Locating the strain along [0001] under uniaxial stress that yields the required volume per atom in AlGaSbAs (P3m1)

The aim is to find the strain along [0001] under uniaxial stress at which the volume per atom of AlGaSbAs (P3m1) reaches 26.820 Å³, to within 0.030 Å³. This is determined from calculations with PBE in VASP 6.6.1. Runs can be carried out at -1.6, -0.8, 0, +0.8 and +1.6 %, and nowhere in between.

The search begins at -1.6 %, which gives 26.401 Å³. At this stage the result is too low. It is known that stretching a crystal usually gives it more volume, so the search moved to -0.8 %, which gave 26.538 Å³. A linear estimate from the last two runs puts the target at roughly +0.85 %. The closest setting available is +0.8 %, and it gives 26.819 Å³. This meets the target within the tolerance, so the search is complete after three runs.